Data on crystals of space group P2: selection by effective electron mass

A crystal with an effective electron mass of 0.322 mₑ, to within 0.060 mₑ, is to be found among 9 crystals of space group P2. Each candidate is calculated in turn with PBEsol in VASP 6.6.1.

For each candidate, the minimum direct gap had already been calculated. These values are collected in the table below.

| candidate | minimum direct gap (eV) |
|---|---|
| LaYTa2O8 | 4.12 |
| Na6BiSbO8 | 1.34 |
| SiSn3O8 | 1.65 |
| Ge3SnO8 | 1.64 |
| Lu2TaNbO8 | 3.67 |
| TaAl2BiO8 | 1.58 |
| ScTa2AlO8 | 3.78 |
| ZrHfSi2O8 | 3.40 |
| Sc5AlIn2N8 | 1.27 |

The choice was guided by earlier results for crystals of space group P2, in which the effective electron mass is mostly larger where the minimum direct gap is larger. The search begins with Ge3SnO8, which gives 0.199 mₑ. With the result too low, SiSn3O8 is taken next, as its minimum direct gap of 1.65 eV is larger. It gives 0.212 mₑ. Since the value is too low, a candidate with a larger minimum direct gap is chosen. ZrHfSi2O8 (3.40 eV) gives 0.938 mₑ. The search is concluded without a match. From the results obtained and the rule used to guide the search, the wanted crystal is expected to have a minimum direct gap between 1.65 eV and 3.40 eV, but none of the untried candidates falls within this interval. The closest value found was that of SiSn3O8, 0.212 mₑ.